Consider Mo (bcc). Calculations with r2SCAN+rVV10 in VASP 6.6.1 are used to find the strain along [001] under uniaxial stress at which its transverse strain equals 0.599 %, to within 0.060 %. In this exercise the calculations can be carried out only at the settings -2.4, -1.2, +1.2 and +2.4 %, so the answer must be chosen from among these values.

At −1.2 %, the starting point, the result is 0.296 %. At this stage the value is too low. It is known that a crystal that is stretched in one direction usually shrinks across it, and so the setting −2.4 % should bring the value closer to the target. The run gives 0.619 %. Since this is close enough to the target of 0.599 %, no further runs are needed. By interpolation between the runs, the exact target of 0.599 % corresponds to about −2.33 %.